### Screening crystals that contain niobium by their formation energy

We search among 14 crystals that contain niobium for one whose formation energy equals -1.27 eV/atom to within 0.10 eV/atom. Each candidate is calculated in turn, using r2SCAN in GPAW.

Before the search begins, it helps to recall the volume per atom of each candidate, which earlier calculations have already provided. These values are given in the following table.

```
candidate         volume per atom (Å³)
TaNbW2C4 (P2/m)                 10.741
Nb3VSiC3 (P3m1)                 11.980
Nb6GaPb (Pm-3)                  18.178
Nb5MoC3N3 (P3m1)                10.775
TiNbMoSi6 (P2)                  13.986
Nb3AlPtMo3 (R3)                 16.302
Ti2NbCN2 (Amm2)                 10.132
NbCu3Se4 (I-42m)                21.878
NbP (I4_1md)                    15.965
TiNbWSi6 (P2)                   13.976
KNbO3 (R3m)                     13.017
TaNb2N3 (Cm)                    10.812
TaNbMo2P4 (Amm2)                15.184
NbAlO4 (P-4m2)                   9.813
```

Earlier results for crystals that contain niobium show that those with a larger volume per atom mostly have a higher formation energy as well. This trend guides the choice of which candidate to try next.

Our first calculation is for Ti2NbCN2, and it returns a formation energy of -1.46 eV/atom. The result falls short of the target. We therefore choose TaNb2N3, with its larger volume per atom of 10.812 Å³, and the calculation gives -1.34 eV/atom. With that, the search is over, since this crystal matches the target within the tolerance after two runs.